We search 10 crystals that contain arsenic for a volume per atom of 24.53 Å³, within 0.60 Å³. One candidate is calculated at a time, with PET-OMAD-S in UPET 0.3.1. Known mean atomic mass of each candidate:

<table>
<tr><th>candidate</th><th>structure</th><th>mean atomic mass (u)</th></tr>
<tr><td>In5Sb2AsP2</td><td>Cm</td><td>95.4</td></tr>
<tr><td>B3AsP2</td><td>P3m1</td><td>28.2</td></tr>
<tr><td>GaIn3As4</td><td>R3m</td><td>89.2</td></tr>
<tr><td>Al7InAs3P5</td><td>Cm</td><td>42.7</td></tr>
<tr><td>CoAs2</td><td>Pnnm</td><td>69.6</td></tr>
<tr><td>Mg3Sb2As2P2</td><td>Cmm2</td><td>58.7</td></tr>
<tr><td>Ga5InAs5P</td><td>P3m1</td><td>72.4</td></tr>
<tr><td>Ca4In4Sb3As</td><td>R3m</td><td>88.3</td></tr>
<tr><td>Ga3As2P</td><td>Cm</td><td>65.0</td></tr>
<tr><td>Ca3Zn4As4</td><td>Immm</td><td>61.9</td></tr>
</table>

The search relies on a rule for crystals that contain arsenic. From earlier results, those with a higher mean atomic mass mostly show a larger volume per atom.

Candidate 1 is B3AsP2, with a result of 12.23 Å³. This is too low. So a crystal with a higher mean atomic mass is next: Ga5InAs5P, with 72.4 u. It gives 23.17 Å³. Below the target, so we move to a higher mean atomic mass. Ca4In4Sb3As has 88.3 u and gives 29.48 Å³. The search ends without a match. Based on the results so far and the search rule, the wanted crystal should have a mean atomic mass between 72.4 u and 88.3 u. No untried candidate has a mean atomic mass in that range. The closest result was for Ga5InAs5P, with 23.17 Å³.